Search for a target mean nearest-neighbour distance among crystals that contain silicon

Which of 9 crystals that contain silicon has a mean nearest-neighbour distance of 2.5142 Å, within 0.0200 Å? The mean nearest-neighbour distance is calculated with PBEsol in VASP 6.6.1, one candidate at a time. The known mean atomic mass of the candidates is as follows.

| candidate | mean atomic mass (u) |
|---|---|
| TiSi4GeN8 (F-43m) | 24.6 |
| ZrSi2GeO8 (P-1) | 29.0 |
| SiGeSnN4 (I2_12_12_1) | 39.4 |
| WSiO4 (Cmmm) | 46.0 |
| CoNiPdSi6 (Imm2) | 43.6 |
| NaLiAl2Si4O12 (C2) | 19.4 |
| Zr2SiGeO8 (C2/m) | 34.3 |
| Si3Ge3C2 (P3m1) | 40.8 |
| YIr2Si2 (P4/nmm) | 105.9 |

Since earlier results for crystals that contain silicon mostly pair a higher mean atomic mass with a larger mean nearest-neighbour distance, the candidates are chosen accordingly.

A first calculation for WSiO4 gives 1.8134 Å.

This lies below the target. With its higher mean atomic mass of 105.9 u, YIr2Si2 is calculated next and gives 2.5263 Å.

YIr2Si2 meets the target with 2.5263 Å, after two runs.